# Search over share of Te replaced by Se for a prescribed mean nearest-neighbour distance of ZnBe2CdTe4 (Cm)

To identify the share of Te replaced by Se giving a mean nearest-neighbour distance of 2.352 Å (tolerance 0.008 Å) for ZnBe2CdTe4 (Cm), we performed revPBE+D3 calculations in SIESTA at several settings. Runs are available at 0, 25, 50, 75 and 100 % and at no other settings.

The first run, at 75 %, gives 2.332 Å. This is too low, and since a single run does not indicate which direction to take, a second run was performed at 25 %. It gives 2.412 Å. The results at 25 % and 75 % enclose the target. A run at the intermediate setting 50 % gives 2.373 Å. Neither 50 % nor 75 %, which are neighbours among the available settings, gives a result within the tolerance, although the target of 2.352 Å lies between the two. The closer is 75 %, at 2.332 Å. A straight-line estimate between the two results places the target at approximately 63 %.